Which of 12 crystals that contain indium has a minimum optical phonon frequency of 50.95 cm⁻¹, within 5.00 cm⁻¹? To answer this, candidates are calculated one after another using vdW-DF-cx in SIESTA.

The candidates and their bulk modulus, as obtained in earlier calculations, are tabulated below.

| candidate | bulk modulus (GPa) |
|---|---|
| ScInN2 (R-3m) | 189.4 |
| InP (wurtzite) | 62.6 |
| InB3Sb4 (P-43m) | 77.9 |
| GaInBi2 (R-3m) | 50.9 |
| In2Si (antifluorite) | 46.4 |
| GaIn3Sb2As2 (R3m) | 48.3 |
| In2SbAs (P-4m2) | 46.8 |
| In2SbP (P-4m2) | 50.2 |
| Li2InNi (F-43m) | 62.3 |
| Ga3InTe2Se2 (P3m1) | 26.4 |
| Sc2GaInSe6 (R3) | 68.5 |
| GaInS2 (P-6m2) | 35.3 |

For crystals that contain indium, previous results indicate that the minimum optical phonon frequency is mostly higher where the bulk modulus is higher, and the search makes use of this.

A first calculation, for In2SbP, returns 43.45 cm⁻¹.

Since the result is below the target, Li2InNi is chosen next for its higher bulk modulus of 62.3 GPa. Its result is 155.26 cm⁻¹.

A straight line through the two most recent results gives an estimated bulk modulus of 51.0 GPa for the target. GaInBi2, whose bulk modulus of 50.9 GPa is the nearest available, gives 48.81 cm⁻¹.

This meets the target of 50.95 cm⁻¹ to within tolerance, and the search among the crystals ends.